Task: find the strain along [001] under uniaxial stress at which the band gap of GeS2 (I-42d) reaches 3.088 eV, within 0.003 eV. Calculations with HLE17 in VASP 6.6.1 answer this. The calculations used structures previously relaxed with HSE06. The answer must come from runs at -3, -1.5, 0, +1.5 and +3 %, since these are the only settings that can be computed.

The search begins at 0 %, with a result of 3.055 eV. This is too low, and one run does not show which direction raises it. A second run at -3 % gives 3.090 eV. With this result inside the tolerance, the search ends. It took two runs.